The question here is which pressure gives CaMgC2O6 (R-3) a density of 3.21 g/cm³, to within 0.02 g/cm³. Calculations with PBEsol, run in Quantum ESPRESSO, are used to answer it. The possible settings for a run are limited to 0, 4, 8 and 12 GPa, so the answer has to be found among these values.

We begin at 0 GPa, which yields 2.88 g/cm³. The value so far is too low. Since pressure raises the density, the next run moves to 8 GPa, which gives 3.10 g/cm³. From the last two results a linear estimate of 12.0 GPa follows. The nearest available setting to this is 12 GPa, which gives 3.20 g/cm³. That is within the tolerance, and no further run is needed.